Finding the pressure that gives Cd4Te2SeS (Pm) the wanted lattice parameter a

Goal: find the pressure at which Cd4Te2SeS (Pm) has a lattice parameter a of 6.2548 Å, give or take 0.0050 Å. Method: PBE in VASP. For this check, the available settings are 0, 0.5, 1, 1.5 and 2 GPa, so the answer has to come from one of those.

Starting point 0 GPa, result 6.3074 Å. The value so far is too high. Since pressure usually shortens the lattice parameters, the next run goes to 1 GPa, which gives 6.2564 Å. That meets the target of 6.2548 Å within the tolerance. The search is finished.